# Finding the strain along [0001] under uniaxial stress that gives GaInO3 (R32) the wanted density

This page tracks a search: what strain along [0001] under uniaxial stress brings the density of GaInO3 (R32) to 6.83 g/cm³, to within 0.01 g/cm³? The calculations use PBEsol in VASP. We pick the answer from -1.5, -0.75, 0, +0.75 and +1.5 %, because those are the only settings we can run.

We start at +0.75 % and get 6.86 g/cm³. So far the result is too high. We know that stretching a crystal usually lowers its density, so the next run uses +1.5 % and gives 6.83 g/cm³. This meets the target of 6.83 g/cm³ within the tolerance, which ends the search after two runs.